At which strain along [001] under uniaxial stress does the volume per atom of LiAlH4 (I4_1/a) come to 8.53 Å³, within 0.01 Å³? We find out with PBEsol in VASP 6.6.1. Only a fixed set of settings is available: -1, 0, +1 and +2 %.

At 0 % the calculation gives 8.41 Å³. Our current result is too low. Because stretching a crystal usually gives it more volume, we choose +1 % next. That run gives 8.47 Å³. The last two runs give a linear estimate of about +2.0 %. We choose +2 %, the closest setting, and find 8.54 Å³. This meets the target. At +2 % the value is 8.54 Å³, close enough to 8.53 Å³. The search takes three runs.